Goal: among 14 crystals that contain cadmium, find one with a minimum direct gap of 3.26 eV, within 0.20 eV. Minimum direct gap is calculated one candidate at a time with PBE0@PBE in GPAW 26.7.0. Before this step, each structure was relaxed with PBEsol.

Mean atomic mass, already available, per candidate:

| candidate | structure | mean atomic mass (u) |
|---|---|---|
| ZnCdF4 | Cmmm | 42.30 |
| Mg3Cd3TeS5 | P3m1 | 58.17 |
| ZnCd3Se4 | P3m1 | 89.81 |
| ZnCd2HgSe4 | P-4m2 | 100.83 |
| Be3CdTe4 | Cm | 81.23 |
| Mg2ZnCdO4 | P4mm | 36.30 |
| CdZnS2 | Pm | 60.48 |
| In2CdSe4 | I-4 | 93.99 |
| MgZnCdS3 | P3m1 | 49.71 |
| Cd2TeSe | P3m1 | 107.85 |
| ZnCdSn2O6 | R3 | 51.12 |
| MgAl3GaCdO8 | R3m | 29.67 |
| Ga2CdSe4 | I-4 | 81.11 |
| ZnCdW2O8 | P2 | 56.12 |

Among crystals that contain cadmium, earlier results link a higher mean atomic mass to a smaller minimum direct gap in most cases. The search uses this to pick the next candidate.

Starting point ZnCdW2O8, result 5.46 eV.

This is too high, so a crystal with a higher mean atomic mass comes next: In2CdSe4, whose mean atomic mass is 93.99 u. It gives 2.34 eV.

From a linear estimate, the target lies at a mean atomic mass of about 82.82 u. Be3CdTe4 has 81.23 u and yields 3.27 eV.

This crystal meets the target within tolerance. The search stops here.